### Locating a crystal with a specified band gap among crystals of space group R32

Calculations with LDA in GPAW were made, one candidate at a time, to find which of 14 crystals of space group R32 reached a band gap of 3.63 eV, within 0.10 eV. The structures used here had previously been relaxed with PBE.

Each candidate's mean atomic mass was available in advance and is shown in the table below.

```
candidate  mean atomic mass (u)
BaAl2PbO6                    49
Ca2SiCO6                     22
ZrAl2PbO6                    45
Au5Bi                       199
LaYAl2O6                     38
BaSc2TiO6                    37
Mn2FeTe3                     91
TiAl2PbO6                    41
Al2GaInO6                    33
GaInO3                       47
HfAl2PbO6                    54
SrZrAl2O6                    33
LaAl2BiO6                    50
LaLuSc2O6                    50
```

For crystals of space group R32, a higher mean atomic mass had mostly coincided with a smaller band gap in earlier results, so candidates were selected with this in mind.

The calculation for Au5Bi, the first candidate, gave 0.00 eV.

Since the result was too low, the next candidate was chosen with a lower mean atomic mass. This was Mn2FeTe3 (91 u), which gave 0.00 eV.

As the result lay below the target, Al2GaInO6 was taken next for its lower mean atomic mass of 33 u, and it gave 2.64 eV.

The value fell short of the target, and Ca2SiCO6, whose mean atomic mass of 22 u was lower, was calculated next. It gave 3.60 eV.

The search therefore ended with this crystal, which came within the tolerance of the target.